Task: find which of 13 crystals that contain gallium had a minimum direct gap of 2.5 eV, within 0.1 eV. The minimum direct gap was calculated with PBE+D3(BJ) in SIESTA, one candidate at a time. Geometry: relaxed with PBEsol prior to the calculations recorded here.

Listed below is the mean atomic mass of each candidate, known in advance.

```json
[
  {"candidate": "Al2GaInS6", "structure": "Pm", "mean atomic mass (u)": 43.1},
  {"candidate": "Ga3InN4", "structure": "P3m1", "mean atomic mass (u)": 47.5},
  {"candidate": "GaAuS3", "structure": "Cc", "mean atomic mass (u)": 72.6},
  {"candidate": "Ga2InB2P5", "structure": "I-4m2", "mean atomic mass (u)": 43.1},
  {"candidate": "Al3GaO6", "structure": "R-3", "mean atomic mass (u)": 24.7},
  {"candidate": "AlGa3In2As6", "structure": "Cm", "mean atomic mass (u)": 76.3},
  {"candidate": "GaAlN2", "structure": "P4/mmm", "mean atomic mass (u)": 31.2},
  {"candidate": "GaIn4AsP4", "structure": "Cm", "mean atomic mass (u)": 72.8},
  {"candidate": "Ga3SbAsP", "structure": "Cm", "mean atomic mass (u)": 72.8},
  {"candidate": "Ga2AsP", "structure": "P3m1", "mean atomic mass (u)": 61.3},
  {"candidate": "ZnGa4CdO8", "structure": "F-43m", "mean atomic mass (u)": 41.8},
  {"candidate": "SrGaSiH", "structure": "P3m1", "mean atomic mass (u)": 46.6},
  {"candidate": "Al2GaInO6", "structure": "Pm", "mean atomic mass (u)": 33.5}
]
```

Earlier results for crystals that contain gallium showed that those with a higher mean atomic mass mostly had a smaller minimum direct gap. This guided the choice of candidates.

The first crystal calculated was Al2GaInO6, with a result of 2.0 eV. The last result was below the target. Next was Al3GaO6, chosen for its lower mean atomic mass of 24.7 u, and it gave 4.9 eV. Fitting a straight line to the last two results pointed to a mean atomic mass of about 32.0 u. Next was GaAlN2, with 31.2 u, the nearest available. Result: 2.3 eV. Stopped the search after three runs. The results and the search rule placed the mean atomic mass of the wanted crystal between 24.7 u and 31.2 u. No remaining candidate had a mean atomic mass in that range. The closest was GaAlN2, with 2.3 eV.